### Searching molybdenum-doped crystals that contain carbon for a chosen substitution energy

Using UPET with PET-OMat-S, the substitution energy is calculated for one candidate at a time, to find which of 14 molybdenum-doped crystals that contain carbon has a value of 0.678 eV, within 0.080 eV. For each candidate, the distance to the site's neighbours has been calculated before, and the values are given in the table below.

```
candidate    crystal structure                                                               defect  mean distance to neighbours (Å)
ZrWC                      P3m1                                           Mo-doped, cell of 27 atoms                            2.181
Ti2GeC                P6_3/mmc                                           Mo-doped, cell of 32 atoms                            2.123
Cr23C6                   Fm-3m                                           Mo-doped, cell of 29 atoms                            2.160
TiC                  rock salt                                           Mo-doped, cell of 32 atoms                            2.163
ZrHfCN                     R3m                                           Mo-doped, cell of 28 atoms                            2.301
HfTiC2                    Pmmn                                           Mo-doped, cell of 32 atoms                            2.212
Hf7TiC4N4                 Pmm2                                           Mo-doped, cell of 32 atoms                            2.290
TiNbAlC                  P-3m1                                           Mo-doped, cell of 32 atoms                            2.110
Zr3HfC4                   Cmmm  Mo-doped, −2.4% biaxial strain in the (110) plane, cell of 32 atoms                            2.254
HfTi2CN2                  Imm2                                           Mo-doped, cell of 30 atoms                            2.231
TaVC2                 I4_1/amd                                           Mo-doped, cell of 32 atoms                            2.179
Hf2Ta3NbC6                P2/m                                           Mo-doped, cell of 24 atoms                            2.268
TiW2CN2                  P-6m2                                           Mo-doped, cell of 24 atoms                            2.179
Ti3Ta3Al2C4              P-3m1                                           Mo-doped, cell of 48 atoms                            2.229
```

For molybdenum-doped crystals that contain carbon, previous calculations suggest that a larger distance to the site's neighbours usually goes together with a higher substitution energy. The search made use of this trend.

Starting with Mo-doped Hf2Ta3NbC6, the substitution energy comes out as 1.579 eV. Since the result is above the target, a crystal with a smaller distance to the site's neighbours is chosen next. This is Mo-doped HfTiC2, whose distance to the site's neighbours is 2.212 Å, and it gives 1.189 eV. A straight line through the two latest results points to a distance to the site's neighbours near 2.139 Å. The remaining candidate closest to this is Mo-doped Ti2GeC (2.123 Å). The calculation yields 1.114 eV. The result lies above the target, so Mo-doped TiNbAlC is tried next, as its distance to the site's neighbours is smaller (2.110 Å). It gives 0.652 eV. This result is close enough to the target of 0.678 eV, so the search ends with this crystal after four runs.